# Finding the biaxial strain in the (100) plane at which MgZnH4O4 (P2/m) reaches a target minimum direct gap

The task is to tune the biaxial strain in the (100) plane for MgZnH4O4 (P2/m) until its minimum direct gap is 3.337 eV, give or take 0.010 eV. Each run is a PBE+D3(BJ) calculation in VASP. The setting is limited to a fixed set. It can take -2.4, -1.2, 0, +1.2 and +2.4 %, and nothing in between.

The search begins at 0 %, where the value is 3.213 eV. The value is too low. We do not yet know the direction, so we try +2.4 %. This gives 3.069 eV. The linear estimate from the last two runs is about −2.1 %. We take −2.4 %, the closest available setting. The result is 3.341 eV. The tolerance is met, and no further run is needed.